In this exercise we search among 13 crystals that contain aluminium for one whose formation energy is -0.74 eV/atom within 0.04 eV/atom. Each candidate is calculated in turn with PBEsol in Quantum ESPRESSO. For each candidate, the volume per atom has been calculated before, and we gather these values in the table below.

```
candidate	volume per atom (Å³)
Al5Ga5C6N2 (P3m1)	11.7
AlIn4Sb3As2 (R3m)	30.8
TiAl3 (Cu3Au type)	15.4
Al2InSb2As (I-4m2)	28.5
Al2InSb2As (P3m1)	28.7
HfAlTlAs2 (P-4m2)	26.0
AlGaIn2SbAs3 (Pm)	26.8
ZnAl2SiN4 (Pm)	10.4
Al4SbP3 (P-43m)	22.4
ScAlO3 (C2/m)	11.2
Al2InAsP4 (P3m1)	22.0
Al2SbAs (P3m1)	25.9
Al4Ni3Pt (Cmmm)	12.4
```

Earlier results for crystals that contain aluminium show that those with a larger volume per atom mostly have a higher formation energy, and we use this to guide the choice among the candidates.

1. First we calculate Al2InAsP4 and obtain a formation energy of -0.20 eV/atom.
2. This is too high, so we turn to a crystal with a smaller volume per atom: TiAl3, whose volume per atom is 15.4 Å³. It gives -0.39 eV/atom.
3. Since the result is too high, we choose Al4Ni3Pt, whose volume per atom of 12.4 Å³ is smaller. The calculation gives -0.73 eV/atom.

The result meets the condition, so this is the crystal sought, found after three runs.